## Using the biaxial strain in the (001) plane to bring the density of Ta3Ru5W2 (P2/m) to a wanted value

Suppose we need Ta3Ru5W2 (P2/m) with a density of 14.936 g/cm³, within 0.030 g/cm³. Which biaxial strain in the (001) plane achieves this? Calculations with MACE-MPA-0 in MACE 0.3.16 will tell. Calculations are available only at the following settings: -2, -1, 0, +1 and +2 %.

A first calculation at 0 % returns 15.025 g/cm³. So far the result is too high. We know that stretching a crystal usually lowers its density. Following that, the next run uses +2 % and yields 14.713 g/cm³. The linear estimate from the last two runs is about +0.6 %. Taking the nearest setting, +1 %, we find 14.865 g/cm³. Here the search ends without success. The results for 0 % and +1 %, two neighbouring settings, bracket the target of 14.936 g/cm³, and neither is close enough. We report +1 % as the closest, with 14.865 g/cm³. A straight line between the two would reach the target at about +0.6 %.